## Search over pressure for a chosen lattice parameter a of Zn3SeS2 (P3m1)

I want to know at which pressure the lattice parameter a of Zn3SeS2 (P3m1) reaches 3.8550 Å, within 0.0040 Å. I answer this with Stillinger-Weber calculations in LAMMPS 22 Jul 2025. The available runs cover 0, 1.5, 3 and 6 GPa and nothing in between.

I start at 1.5 GPa and get 3.8686 Å.
With the value too high, I used what is known from physics: pressure usually shortens the lattice parameters. That pointed me to 3 GPa, and the run gave 3.8473 Å.
No available setting hits the target of 3.8550 Å within the tolerance. It lies between the results of 1.5 GPa and 3 GPa, which are next to each other. Of these two, 3 GPa comes closest, giving 3.8473 Å. By a straight line between them, the target would be reached at about 2.5 GPa.